## Finding the pressure that gives Cd2TeS (R3m) the wanted density

Using Stillinger-Weber in LAMMPS 22 Jul 2025, we look for the pressure at which Cd2TeS (R3m) has a density of 5.54 g/cm³, give or take 0.01 g/cm³. The workflow supports runs at 0, 0.5, 1 and 1.5 GPa and at no other settings.

We start at 0 GPa, which gives 5.48 g/cm³.

The value so far is too low. Since pressure raises the density, the next setting to try is 1 GPa, which gave 5.59 g/cm³.

The linear estimate from the last two runs is about 0.55 GPa. The nearest setting we can use is 0.5 GPa, and it gives 5.54 g/cm³.

That falls within the tolerance, which finishes the search after three runs.